On finding a specified band gap among crystals of space group P6_322 that contain oxygen

One of 9 crystals of space group P6_322 that contain oxygen is to be identified whose band gap comes to 3.200 eV, within 0.200 eV. The candidates are calculated in turn with PBEsol in VASP. From earlier calculations, the mean nearest-neighbour distance of the candidates is as follows.

```
candidate,mean nearest-neighbour distance (Å)
SiO2,1.6144
LiTaO3,2.0060
BaFe2O4,1.9644
Zr3O,2.2515
SnO2,1.9346
GeO2,1.7362
CO2,1.3799
Hf3O,2.2237
Ni3O,1.9327
```

Within crystals of space group P6_322 that contain oxygen, those with a larger mean nearest-neighbour distance have in earlier results mostly shown a smaller band gap. The next candidate is chosen with this in mind.

Starting with SiO2, one obtains 5.514 eV. Being above the target, the result points to a crystal with a larger mean nearest-neighbour distance. For SnO2, with 1.9346 Å, the calculation gives 2.032 eV. The last two results, connected by a straight line, point to a mean nearest-neighbour distance of about 1.8272 Å. The next candidate is therefore GeO2, whose mean nearest-neighbour distance of 1.7362 Å is closest. Its result is 3.293 eV. With this result the search among the crystals is complete, after three runs.